I wanted one of 16 crystals that contain selenium with a maximum zone-centre phonon frequency without LO shift of 199.47 cm⁻¹, within 10.00 cm⁻¹. The candidates were calculated one by one with Stillinger-Weber in LAMMPS. Earlier calculations give the following bulk modulus for the candidates:

| candidate | structure | bulk modulus (GPa) |
|---|---|---|
| Cd3Hg3Te5Se | Cm | 43.8 |
| Zn2Cd2TeSe3 | Fmm2 | 60.2 |
| Zn3Te2Se | I-4m2 | 66.7 |
| ZnCd4Te3Se2 | R3m | 49.3 |
| Zn6CdTe5Se2 | R3m | 59.7 |
| Zn3Cd2Te2Se3 | R3m | 59.8 |
| Zn3CdTe3Se | Pmm2 | 54.5 |
| Cd5Te4Se | I-4 | 44.7 |
| Zn5Hg2SeS6 | R3m | 81.4 |
| Hg3SeS2 | P31m | 62.4 |
| Hg5Te3Se2 | I-4m2 | 45.7 |
| CdSe | wurtzite | 53.5 |
| Hg5TeSe2S2 | Imm2 | 54.1 |
| ZnCd3Se4 | Pm | 57.1 |
| Zn4TeSeS2 | Pmm2 | 86.7 |
| Hg6TeSe3S2 | P3m1 | 53.5 |

What helps here is that, in earlier results for crystals that contain selenium, a higher bulk modulus has mostly come with a higher maximum zone-centre phonon frequency without LO shift. So the bulk modulus can guide which one to check.

First up: Zn3Te2Se, with a maximum zone-centre phonon frequency without LO shift of 307.76 cm⁻¹. Too high. Moving to a lower bulk modulus, the next candidate is ZnCd4Te3Se2 (49.3 GPa), which gives 288.81 cm⁻¹. That's above the target. Next is Cd3Hg3Te5Se, whose bulk modulus is lower at 43.8 GPa, and it gives 201.11 cm⁻¹. This one meets the target of 199.47 cm⁻¹, so the search ends here after three runs.